**Setting the minimum optical phonon frequency of BN (zinc blende) by biaxial strain in the (001) plane**

Target: a minimum optical phonon frequency of 985.17 cm⁻¹ for BN (zinc blende), within 3.00 cm⁻¹. Setting: biaxial strain in the (001) plane. Method: GFN1-xTB in tblite. Runs can be done only at -2, -1, +1 and +2 %, and at no other settings.

At -1 %, the first result is 1019.17 cm⁻¹. That is above the target, and a single run does not show which way to move, so a second run is made at -2 %. It gives 1031.66 cm⁻¹.

Drawing a straight line through the last two results puts the target near +1.7 %. We run the nearest available setting, +2 %, and get 966.11 cm⁻¹. A straight line through the last two runs reaches the target at about +0.8 %. The nearest available setting is +1 %, which gives 986.70 cm⁻¹. That falls within tolerance, which finishes the search in four runs.

For reference, the runs described so far are collected below in the order in which they were made.

| strain (%) | min. optical phonon at Γ (cm⁻¹) |
|---|---|
| -1 | 1019.17 |
| -2 | 1031.66 |
| 2 | 966.11 |
| 1 | 986.70 |